Band gap of films with (11-20) faces that contain tellurium: search for a set value

Of 9 films with (11-20) faces that contain tellurium, one with a band gap of 1.1 eV, within 0.1 eV, is sought. Each candidate is calculated in turn with PBEsol in the unnamed code. Mean nearest-neighbour distance of the candidates, from earlier calculations:

```json
[
  {"candidate": "AlAuTe2(11-20)", "crystal structure": "P3m1", "film": "8.8 Å", "mean nearest-neighbour distance (Å)": 2.6254},
  {"candidate": "ZnInAsTe(11-20)", "crystal structure": "R3m", "film": "6.4 Å", "mean nearest-neighbour distance (Å)": 2.5158},
  {"candidate": "PbTe(11-20)", "crystal structure": "NiAs type", "film": "13.5 Å", "mean nearest-neighbour distance (Å)": 3.0965},
  {"candidate": "Zn5Te3S2(11-20)", "crystal structure": "R3m", "film": "4.1 Å", "mean nearest-neighbour distance (Å)": 2.3717},
  {"candidate": "Cd5TeSeS3(11-20)", "crystal structure": "R3m", "film": "4.2 Å", "mean nearest-neighbour distance (Å)": 2.4984},
  {"candidate": "Zn4HgTe2Se3(11-20)", "crystal structure": "R3m", "film": "8.3 Å", "mean nearest-neighbour distance (Å)": 2.4776},
  {"candidate": "Zn5Te2Se2S(11-20)", "crystal structure": "R3m", "film": "4.1 Å", "mean nearest-neighbour distance (Å)": 2.3883},
  {"candidate": "GaHgSbTe(11-20)", "crystal structure": "R3m", "film": "4.4 Å", "mean nearest-neighbour distance (Å)": 2.6352},
  {"candidate": "CrTe(11-20)", "crystal structure": "NiAs type", "film": "10.1 Å", "mean nearest-neighbour distance (Å)": 2.6877}
]
```

The choice is guided by earlier results for films with (11-20) faces that contain tellurium, in which those with a larger mean nearest-neighbour distance mostly have a smaller band gap.

Starting with Cd5TeSeS3(11-20), the band gap comes out as 2.0 eV.

The result exceeds the target. Next: CrTe(11-20), whose mean nearest-neighbour distance is larger (2.6877 Å). Result: 0.0 eV.

The last two results, joined by a straight line, place the target near a mean nearest-neighbour distance of 2.5836 Å. AlAuTe2(11-20), with 2.6254 Å, comes nearest and gives 1.1 eV.

1.1 eV for AlAuTe2(11-20) is within the tolerance. Search finished after three runs.